MoSeS (P-6m2): solving for the biaxial strain in the (0001) plane that yields a given density

At what biaxial strain in the (0001) plane does MoSeS (P-6m2) reach a density of 5.92 g/cm³, to within 0.01 g/cm³? To find out, we run PBE+D3(BJ) calculations in GPAW 26.7.0 at several settings. You can choose from 0, +1, +2 and +3 %. Other settings cannot be run.

Our first setting is 0 %, which gives 6.22 g/cm³. The result so far is too high. Since stretching a crystal usually lowers its density, the next run moves to +2 %, which gives 6.02 g/cm³. The last two results, joined by a straight line, point to about +3.0 %. Running at the nearest available setting, +3 %, gives 5.93 g/cm³. That is close enough to 5.92 g/cm³, and the search ends after three runs.

For reference, here are all of the runs from this section in the order they were made.

```
strain (%)  density (g/cm³)
0                      6.22
2                      6.02
3                      5.93
```